Using PET-OMAD-S in UPET 0.3.1, I searched for the share of Na replaced by Mg at which the density of Na (hcp) equals 1.545 g/cm³, within a tolerance of 0.040 g/cm³. The calculations can only be carried out at 0, 16.7, 66.7, 83.3 and 100 %, so the answer is limited to these settings.

A first run at 16.7 % gave a value of 1.169 g/cm³.

This value is too low. As one run does not show which way to go, I tried 66.7 % next, which gave 1.560 g/cm³. As this is within the tolerance, no further runs were needed. The search took two runs in total.